The task: find which of 10 crystals that contain indium reaches a maximum zone-centre phonon frequency without LO shift of 177 cm⁻¹, within 8 cm⁻¹, calculating one candidate at a time with PBEsol in GPAW.

Earlier calculations supply the following values of bulk modulus:

```json
[
  {"candidate": "Ga4InAs5", "structure": "I-4", "bulk modulus (GPa)": 67.7},
  {"candidate": "AlIn2AsP2", "structure": "P3m1", "bulk modulus (GPa)": 68.9},
  {"candidate": "AlGaInAs3", "structure": "P3m1", "bulk modulus (GPa)": 65.5},
  {"candidate": "GaIn2Sb3", "structure": "Imm2", "bulk modulus (GPa)": 46.7},
  {"candidate": "AlInP2", "structure": "P-4m2", "bulk modulus (GPa)": 77.2},
  {"candidate": "InCd2AgSe4", "structure": "I-42m", "bulk modulus (GPa)": 53.8},
  {"candidate": "MgIn3", "structure": "Cu3Au type", "bulk modulus (GPa)": 47.5},
  {"candidate": "AlInSbAs", "structure": "P3m1", "bulk modulus (GPa)": 54.6},
  {"candidate": "NaIn3", "structure": "Cu3Au type", "bulk modulus (GPa)": 36.1},
  {"candidate": "InCd2AuSe4", "structure": "I-42m", "bulk modulus (GPa)": 56.7}
]
```

Earlier results for crystals that contain indium show that those with a higher bulk modulus mostly have a higher maximum zone-centre phonon frequency without LO shift. This guides the choice. The search starts with GaIn2Sb3: 207 cm⁻¹. The value is too high, so NaIn3 is tried next for its lower bulk modulus of 36.1 GPa. It gives 179 cm⁻¹. NaIn3 meets the target with 179 cm⁻¹, after two runs.